## Crystals with the rutile structure that contain selenium: finding a crystal by its density

Task: pick out, from 8 crystals with the rutile structure that contain selenium, one with a density of 5.116 g/cm³ (within 0.200 g/cm³). The density comes from r2SCAN runs in VASP, one crystal per run.

The mean atomic mass of each candidate is known in advance. Here it is.

```json
[
  {"candidate": "SiSe2", "mean atomic mass (u)": 62},
  {"candidate": "RuSe2", "mean atomic mass (u)": 86},
  {"candidate": "MoSe2", "mean atomic mass (u)": 85},
  {"candidate": "IrSe2", "mean atomic mass (u)": 117},
  {"candidate": "RhSe2", "mean atomic mass (u)": 87},
  {"candidate": "OsSe2", "mean atomic mass (u)": 116},
  {"candidate": "PbSe2", "mean atomic mass (u)": 122},
  {"candidate": "TiSe2", "mean atomic mass (u)": 69}
]
```

We use a rule from earlier results for crystals with the rutile structure that contain selenium. A higher mean atomic mass usually comes with a higher density. This guides the choice. We begin with PbSe2. It gives 6.515 g/cm³. The result is above the target. We move to OsSe2, with a lower mean atomic mass of 116 u. Its result is 9.431 g/cm³. This goes the wrong way. OsSe2 breaks the rule of thumb, which shows that the mean atomic mass alone does not decide. The search continues. A lower mean atomic mass should bring the value down. So we try SiSe2, at 62 u. The result is 4.676 g/cm³. The last two results, joined by a straight line, point to a mean atomic mass of roughly 67 u. Next: TiSe2 (69 u), result 5.002 g/cm³. So this crystal is the one sought. We stop here.